The task is to find, among 10 crystals of space group P-43m that contain nitrogen, one with a formation energy of -0.555 eV/atom, within 0.040 eV/atom. Candidates are calculated one by one with PBEsol in SIESTA 5.4.2.

Earlier calculations give the volume per atom of each candidate:

| candidate | volume per atom (Å³) |
|---|---|
| In4Sb3N | 29.37 |
| Zn3GaN4 | 11.60 |
| YGa3N4 | 13.05 |
| Ga4Sb3N | 23.76 |
| Ga3SbN4 | 13.38 |
| B4PN3 | 7.33 |
| ZnGa3N4 | 11.57 |
| Ga3AlN4 | 11.25 |
| B4P3N | 10.16 |
| Al4Sb3N | 23.20 |

Earlier data on crystals of space group P-43m that contain nitrogen help here. Those with a larger volume per atom tend to have a higher formation energy. So the volume per atom points to the next candidate.

1. First candidate: Ga3SbN4, giving -0.166 eV/atom.
2. The result is above the target. So the next pick is B4PN3, with a smaller volume per atom of 7.33 Å³. It gives -0.862 eV/atom.
3. A straight line through the last two results puts the target at a volume per atom of about 10.00 Å³. Of the candidates left, B4P3N comes nearest, at 10.16 Å³. It gives -0.414 eV/atom.

The search ends without a match. The results so far and the search rule place the wanted volume per atom between 7.33 Å³ and 10.16 Å³. No untried candidate has a volume per atom in that range. The closest result was that of B4P3N, at -0.414 eV/atom.